The density of crystals of two elements and the choice of a crystal

The question is which of 12 crystals of two elements has a density of 4.78 g/cm³, within 0.20 g/cm³. The density is calculated with SCAN in VASP, one candidate at a time. Already known for each candidate is the mean atomic mass, listed as follows.

```
candidate     structure  mean atomic mass (u)
BeS         zinc blende                 20.54
CsMg3              Pmm2                 51.46
AlRu             P4/mmm                 64.03
AlN            wurtzite                 20.49
GaSb        zinc blende                 95.74
CdSe           wurtzite                 95.69
AlCl          rock salt                 31.22
SnO              Pmn2_1                 67.35
CoO           rock salt                 37.47
ZnS            wurtzite                 48.72
PtB           rock salt                102.95
Al2Pt      antifluorite                 83.01
```

The choice is guided by earlier results for crystals of two elements, in which the density is mostly higher where the mean atomic mass is higher.

First, AlCl is calculated, giving 1.89 g/cm³. This result is too low, so a crystal with a higher mean atomic mass is taken next: CsMg3, with a mean atomic mass of 51.46 u. It gives 2.27 g/cm³. Since the result is too low, AlRu is taken next, with its higher mean atomic mass of 64.03 u. It gives 8.15 g/cm³. The results so far, together with the rule that guided the search, place the mean atomic mass of the wanted crystal between 51.46 u and 64.03 u, yet no untried candidate falls in that interval. The closest result, 2.27 g/cm³, belongs to CsMg3, and the search ends here after three runs.